This page records a search among 10 crystals that contain zinc for a transverse speed of sound of 1.89 km/s, with a tolerance of 0.01 km/s. Each candidate is calculated in turn with PET-OMat-S+D3(BJ) in UPET.

Earlier calculations provide the mean nearest-neighbour distance for every candidate, shown here.

```json
[
  {"candidate": "Zn4Te3Se (P3m1)", "mean nearest-neighbour distance (Å)": 2.566},
  {"candidate": "Zn5Te3Se2 (I-4m2)", "mean nearest-neighbour distance (Å)": 2.540},
  {"candidate": "Zn2CdTe2Se (I-4m2)", "mean nearest-neighbour distance (Å)": 2.596},
  {"candidate": "Zn4Te2SeS (Pm)", "mean nearest-neighbour distance (Å)": 2.443},
  {"candidate": "ZnCdHgSe3 (P3m1)", "mean nearest-neighbour distance (Å)": 2.557},
  {"candidate": "Mg5Zn3Te2Se6 (P1)", "mean nearest-neighbour distance (Å)": 2.516},
  {"candidate": "MgZn2Te2Se (I-4m2)", "mean nearest-neighbour distance (Å)": 2.586},
  {"candidate": "Mg3Zn3Te5S (P3m1)", "mean nearest-neighbour distance (Å)": 2.606},
  {"candidate": "Y4MgZnS8 (F-43m)", "mean nearest-neighbour distance (Å)": 2.504},
  {"candidate": "Zn3HgSe4 (Cm)", "mean nearest-neighbour distance (Å)": 2.479}
]
```

The choice is guided by earlier results for crystals that contain zinc, in which candidates with a larger mean nearest-neighbour distance mostly have a lower transverse speed of sound.

1. The search begins with Mg5Zn3Te2Se6, giving 1.99 km/s.
2. Since the value is too high, a crystal with a larger mean nearest-neighbour distance comes next. That is Zn5Te3Se2, at 2.540 Å, and it yields 2.05 km/s.
3. For Zn5Te3Se2, the result moves away from the target, which the rule of thumb did not lead us to expect. Other factors besides the mean nearest-neighbour distance must play a part, so the search goes on. Since the value is too high, a crystal with a larger mean nearest-neighbour distance comes next. That is Zn4Te3Se, at 2.566 Å, and it yields 1.98 km/s.
4. From a straight line through the last two results, the mean nearest-neighbour distance we want is about 2.599 Å. The nearest remaining candidate is Zn2CdTe2Se (2.596 Å), giving 1.96 km/s.
5. The result is too high. Choosing a larger mean nearest-neighbour distance, we take Mg3Zn3Te5S, whose mean nearest-neighbour distance is 2.606 Å, and get 1.89 km/s.

This is the crystal we were looking for, so the search ends here.